We have 14 crystals of space group R-3m that contain chromium. We look for one with a shear modulus of 63.5 GPa, within 5.0 GPa. Each candidate is calculated separately with MACE-MPA-0, using MACE 0.3.16.

We already know the volume per atom of every candidate from earlier calculations. The values are as follows.

| candidate | volume per atom (Å³) |
|---|---|
| CsCrS2 | 22.911 |
| Hf3Cr2N5 | 10.316 |
| ZrCrN2 | 10.317 |
| MgCr4Te8 | 27.488 |
| TaNb2CrN4 | 10.337 |
| Cr7Mo6 | 13.681 |
| Li2NbCr3O8 | 11.042 |
| NbCrN2 | 9.700 |
| Cr4MoN5 | 9.078 |
| HfCrC2 | 10.167 |
| TiCrC2 | 8.907 |
| Ta6Cr7 | 14.808 |
| ZrCr4N5 | 9.453 |
| Zr3CrN4 | 11.286 |

Earlier results for crystals of space group R-3m that contain chromium show that those with a larger volume per atom mostly have a lower shear modulus. We use this to choose the next candidate.

The search begins with CsCrS2, which gives 30.3 GPa.

This is too low. So we pick a crystal with a smaller volume per atom: Ta6Cr7, with 14.808 Å³. It gives 64.1 GPa.

This is the crystal sought. We found it after two runs.